The question is at which biaxial strain in the (001) plane the density of Fe3Ni (C2/m) reaches 8.62 g/cm³, to within 0.01 g/cm³. We answer it by calculation with PBEsol in SIESTA. The calculations are limited to a fixed set of settings, namely -1.6, -0.8, 0, +0.8 and +1.6 %, and no values in between are available.

Starting at 0 %, we find 8.53 g/cm³.

The value so far is too low. Since stretching a crystal usually lowers its density, the next setting should lie on the side this indicates, and so we take -0.8 %, which gives 8.59 g/cm³.

That moved toward the target without reaching it. The next run is further on, at -1.6 %, and gives 8.66 g/cm³.

Here the search ends without a match. The settings -1.6 % and -0.8 % are neighbours, and the target of 8.62 g/cm³ falls between their results, but neither result lies within the tolerance. The closer of the two is -0.8 %, at 8.59 g/cm³. A straight line between the two results would reach the target at about -1.14 %.